### Matching a required surface energy within a set of films that contain antimony

Using WC in SIESTA 5.4.2, the surface energy is calculated for one candidate after another, in order to find which of 11 films that contain antimony reaches 1.013 J/m² within 0.030 J/m².

For each candidate, the mean nearest-neighbour distance has already been calculated. The values are as follows.

| candidate | crystal structure | film | mean nearest-neighbour distance (Å) |
|---|---|---|---|
| LiPd2Sb(110) | Heusler | 9.0 Å | 2.659 |
| NaZnSb(100) | P4/nmm | 8.8 Å | 2.817 |
| AlInSbN(11-20) | P3m1 | 7.8 Å | 2.123 |
| Sn2SbCl(11-20) | R-3m | 6.7 Å | 2.948 |
| LuScBiSb(11-20) | R3m | 6.4 Å | 2.912 |
| SrCuSb(11-20) | P6_3/mmc | 4.5 Å | 2.699 |
| CdSb(001) | Pbca | 12.8 Å | 2.791 |
| MgGeSb2(11-20) | P3m1 | 4.4 Å | 2.626 |
| In2SbAs(11-20) | R3m | 4.4 Å | 2.671 |
| Sn2Sb2Se5(010) | Cm | 11.8 Å | 2.715 |
| La2Sb(100) | I4/mmm | 9.1 Å | 3.252 |

Among films that contain antimony, a larger mean nearest-neighbour distance has in earlier results mostly gone with a higher surface energy, and the search is guided accordingly.

The first candidate is Sn2Sb2Se5(010), whose surface energy comes out as 0.247 J/m².

As the value falls short of the target, the next candidate should have a larger mean nearest-neighbour distance. This is La2Sb(100), at 3.252 Å, which gives 1.006 J/m².

This crystal therefore satisfies the condition, and the search ends after two runs.